**Finding the biaxial strain in the (10-10) plane at which LiBr (NiAs type) reaches a target density**

To find the biaxial strain in the (10-10) plane that gives LiBr (NiAs type) a density of 3.56 g/cm³ (within 0.01 g/cm³), I ran a series of PBE calculations in Quantum ESPRESSO. Only the following settings can be run: -3, -2, -1 and 0 %.

A first run at 0 % comes out at 3.46 g/cm³.
The value so far is too low. Since stretching a crystal usually lowers its density, the next setting to try is −1 %, which gives 3.51 g/cm³.
Fitting a straight line to the last two runs gives roughly −2.0 %. Taking the nearest available setting, −2 %, the result is 3.56 g/cm³.
That is within the tolerance, so −2 % is the answer, with a value of 3.56 g/cm³. The search took three runs.